## Screening crystals of three elements for a target volume per atom

One of 9 crystals of three elements is wanted whose volume per atom is 27.2 Å³ within 0.4 Å³. The volume per atom comes from PBE runs in VASP 6.6.1, one crystal per run.

The table gives the known mean atomic mass of every candidate.

\begin{tabular}{lrr}
\hline
candidate & structure & mean atomic mass (u) \\
\hline
Y5InFe5 & Cmcm & 76.2 \\
ZnSO4 & I-4 & 26.9 \\
Dy2Ti3Ni7 & P-3m1 & 73.3 \\
GdMn2Sb2 & P-3m1 & 102.1 \\
Sr3Ni8Pb3 & Pnnm & 96.7 \\
InCd2C & Cmcm & 87.9 \\
CePdBi & half-Heusler & 151.8 \\
DyNi2B2 & C2/c & 60.3 \\
NaCuSn & P6\_3/mmc & 68.4 \\
\hline
\end{tabular}

In earlier results for crystals of three elements, mean atomic masses and volumes per atom mostly rise together: a higher mean atomic mass, a larger volume per atom. The selection follows this trend. Starting with ZnSO4, the volume per atom comes out at 15.9 Å³. Since that is too low, GdMn2Sb2, with a higher mean atomic mass of 102.1 u, is next. Result: 24.9 Å³. The value falls short of the target, so the next candidate has a higher mean atomic mass. CePdBi, at 151.8 u, gives 27.0 Å³. This crystal is the one sought, and the search ends here.